# A mean nearest-neighbour distance target and a screen of crystals that contain gallium

To find a crystal among 12 crystals that contain gallium with a mean nearest-neighbour distance of 2.5912 Å (within 0.0020 Å), I calculated candidates one at a time using GFN1-xTB in tblite. For all candidates, the mean atomic mass is known beforehand:

| candidate | mean atomic mass (u) |
|---|---|
| Al4GaInP6 (C222) | 40 |
| AlGa2In3As3P3 (P31c) | 69 |
| AlGa5As6 (P31m) | 69 |
| GaAlAs2 (P-4m2) | 62 |
| GaIn5BiP5 (Pmm2) | 84 |
| Ga4InP5 (Imm2) | 55 |
| Ga3AsP2 (C222) | 58 |
| AlGa4SbAs2P2 (Cm) | 64 |
| GaB5As2N4 (Amm2) | 27 |
| GaAlP2 (P3m1) | 40 |
| AlGaAsP (Pm) | 51 |
| Al2Ga4As5P (P1) | 62 |

Among crystals that contain gallium, a higher mean atomic mass mostly goes with a larger mean nearest-neighbour distance, at least in earlier results. That is a useful guide here.

First up is AlGa2In3As3P3, which gives 2.4516 Å. The value falls short, so the choice falls on GaIn5BiP5, which has a higher mean atomic mass of 84 u. It gives 2.5914 Å. Close enough: this is the crystal that was wanted.